The task is to find the pressure that brings the density of CdS (zinc blende) to 5.119 g/cm³, within 0.030 g/cm³. Each run is a Stillinger-Weber calculation in LAMMPS. Only the settings 0, 2, 4 and 8 GPa are open to us.

At 8 GPa, the first run yields 5.404 g/cm³. So far the value is too high. We know that pressure raises the density. The search therefore moves to 4 GPa. The result is 5.130 g/cm³. This falls within the tolerance. No further runs are needed.